# Setting the density of GaN (P4_2/mnm) by adjustment of the share of Ga replaced by Al

We seek the share of Ga replaced by Al at which GaN (P4_2/mnm) attains a density of 3.838 g/cm³, within 0.100 g/cm³, using MACE-MPA-0 calculations in MACE. Calculations are, however, available only at 0, 25, 50, 75 and 100 %, so the answer must be drawn from these settings alone.

A first calculation at 100 % produces 3.063 g/cm³. At the extreme setting tried first, the value came out too low. This leaves only the settings on one side of it, and of these 50 % is the next to be tried, yielding 4.445 g/cm³.

A linear estimate from the last two points places the target near 72 %, so the next run is at 75 %, the closest setting available. It gives 3.774 g/cm³. After three runs, the setting 75 % yields 3.774 g/cm³, which satisfies the target of 3.838 g/cm³.